### Choosing biaxial strain in the (0001) plane to set the strain normal to the plane of LaYAl2O6 (R32)

At which biaxial strain in the (0001) plane does the strain normal to the plane of LaYAl2O6 (R32) reach 0.8 %, within 0.1 %? I answer this with PBEsol calculations in VASP. Available settings: -1.6, -0.8, +0.8 and +1.6 %. Calculations at other settings are not possible.

I start at -0.8 % and obtain 0.4 %. My current result is too low, and a crystal that is stretched in a plane usually gets thinner across it. I therefore chose -1.6 % and obtained 0.8 %. It matches the target of 0.8 % within the tolerance. Search complete.